Goal: find the biaxial strain in the (0001) plane at which the mean nearest-neighbour distance of GaInP2 (P3m1) reaches 2.3904 Å, within 0.0020 Å. We run PBEsol calculations in VASP 6.6.1. The setup allows runs at -4.5, -3, -1.5 and 0 % and at no other settings.

Starting point 0 %. Result: 2.4144 Å. The value so far is too high. Since stretching a crystal usually moves its atoms apart, the next run moves to -1.5 %, which gives 2.4017 Å. Drawing a straight line through the last two points puts the target near -2.8 %. At -3 %, the nearest option, we obtain 2.3892 Å. That lies close enough to 2.3904 Å, and the search ends after three runs.